We look for the thickness of a film with (10-11) faces that brings the mean nearest-neighbour distance of CaSi2 (R-3m) to 2.6300 Å (tolerance 0.0005 Å), using SevenNet-0 in SevenNet 0.13.0. Runs are possible only at 9.7, 12.9, 16.1 and 19.4 Å.

At 12.9 Å, the first result is 2.6214 Å. The value is too low. To learn which way it moves, we run at 9.7 Å as well and obtain 2.6209 Å. The value moved away from the target. We turn around and try 16.1 Å, which gives 2.6269 Å. The direction is right, but the step is too short. At 19.4 Å, the value becomes 2.6303 Å. With this result inside the tolerance, the search ends. It takes four runs in all.